Screening of films that contain calcium for a target ionisation energy

An ionisation energy of 7.4 eV, to within 0.2 eV, is sought among 11 films that contain calcium. One candidate at a time is calculated with r2SCAN+rVV10 in the unnamed code.

The table below lists the candidates together with their band gap, as obtained in earlier calculations.

| candidate | crystal structure | film | band gap (eV) |
|---|---|---|---|
| Sr2Ca2BiSbO(100) | I4mm | 4.8 Å | 0.68 |
| Ca2PbO4(010) | Pbam | 19.8 Å | 1.99 |
| CaSnO3(11-20) | R-3 | 5.5 Å | 2.79 |
| Ca4P2O(100) | I4/mmm | 9.0 Å | 1.02 |
| CaClF(11-20) | P6_3/mmc | 7.9 Å | 6.12 |
| BaSrCa2Sb2O(100) | I4mm | 9.6 Å | 0.41 |
| Ca2SnO4(100) | Pbam | 5.7 Å | 1.90 |
| Ca2PtO4(100) | Pbam | 11.4 Å | 0.65 |
| Ca4As2O(100) | I4/mmm | 9.0 Å | 0.88 |
| CaF2(110) | fluorite | 15.1 Å | 6.49 |
| SrCaCu2P2(11-20) | P-3m1 | 6.0 Å | 0.67 |

The choice is guided by earlier results for films that contain calcium, in which the ionisation energy is mostly higher where the band gap is larger.

1. The search is begun with CaSnO3(11-20), for which 6.3 eV is obtained.
2. The value falls short of the target. Next, CaClF(11-20) is chosen for its larger band gap (6.12 eV), and 7.3 eV is obtained.

This crystal is accordingly taken as the one that was looked for, and no further crystals are examined.